The task is to find, among 14 crystals of space group Imm2 that contain selenium, one with a density of 4.562 g/cm³, within 0.100 g/cm³. Candidates are calculated one after another with PET-OMAD-S in UPET. The mean atomic mass of each candidate is already known and is listed below.

```
candidate    mean atomic mass (u)
Sc2GeTe3Se                   89.2
Na2Sb2SeS3                   58.1
Li2Bi2Se3S                   87.6
Zr8Te3SeN8                   65.2
Cd3Se2S                      87.9
Zn5TeSe3S                    72.3
ZnCdHgSe3                   102.5
BiSbTe2Se                   133.0
Zn5TeSeS3                    63.0
ZnCd2Te2Se                  104.1
Cd3Te2Se                    111.9
ZrHfSi2SeS                   72.8
BeCd2SeS2                    62.8
Sc2GeTe2SeS                  75.5
```

We can use a trend from earlier results for crystals of space group Imm2 that contain selenium: those with a higher mean atomic mass mostly show a higher density.

We start with ZrHfSi2SeS, which gives 7.074 g/cm³.

The result lies above the target, so we pick Na2Sb2SeS3, whose mean atomic mass of 58.1 u is lower. Its result is 4.312 g/cm³.

We next take BeCd2SeS2, whose mean atomic mass of 62.8 u is closest to the linear estimate of 59.4 u from the last two results. It gives 4.788 g/cm³.

After three runs, we stop the search without having found the crystal we were looking for. The rule we followed, together with the values obtained so far, places the wanted mean atomic mass between 58.1 u and 62.8 u. No candidate left on the list lies in that interval. The nearest value we obtained was 4.788 g/cm³, for BeCd2SeS2.